Here I looked for the strain along [0001] under uniaxial stress that gives Al4InAs3P2 (R3m) a mean nearest-neighbour distance of 2.404 Å, allowing a deviation of 0.001 Å. All runs used GFN1-xTB in tblite 0.8.0. Since the calculations can only be done at -1, 0, +1 and +2 %, the question really comes down to which of these settings gets closest.

At 0 %, the starting point, the result is 2.410 Å.

The current result is too high, and stretching a crystal usually moves its atoms apart. Putting those two together, the next setting to try was -1 %. It gave 2.404 Å. This is close enough to the target of 2.404 Å, and the search ends after two runs.